Here the goal is a formation energy of -0.4161 eV/atom, to within 0.1000 eV/atom, and the candidates are 11 crystals of space group I-4. Using PBEsol in VASP, we calculate them one at a time. From previous calculations, the candidates have these values of volume per atom:

```
candidate   volume per atom (Å³)
LiAlGeO4                    12.2
BaZrHfPbO6                  14.2
V4Ge5Sn                     17.7
Al2Ga5InP8                  20.8
ZnCdSi2As4                  22.6
MgAg2SiTe4                  30.4
TlAsO4                      18.0
MgAg2SiSe4                  24.5
BaSrHfSnO6                  13.8
MgAg2SiS4                   21.0
SnSiO4                      17.9
```

Among crystals of space group I-4, a larger volume per atom has mostly gone together with a higher formation energy in earlier results. That helps decide which candidate to try.

1. SnSiO4 goes first, and its formation energy comes out at -2.1103 eV/atom.
2. That falls short of the target, which points to a larger volume per atom. The choice is MgAg2SiSe4, with a volume per atom of 24.5 Å³, and it comes out at -0.4852 eV/atom.

That settles it: this crystal is the one we were after.